The biaxial strain in the (0001) plane is sought at which Ba2N (R-3m) has a volume per atom of 34.871 Å³ (tolerance 0.080 Å³). Runs are done with optB88-vdW in SIESTA. The search is confined to 0, +1, +2 and +3 %, since runs are possible at these settings only.

A first run at +1 % gives a value of 33.762 Å³. Status: the value is too low. It is known that stretching a crystal usually gives it more volume. Setting +3 % lies on the side this indicates, and its result is 34.817 Å³. That meets the target of 34.871 Å³ within the set tolerance, so no further runs are needed.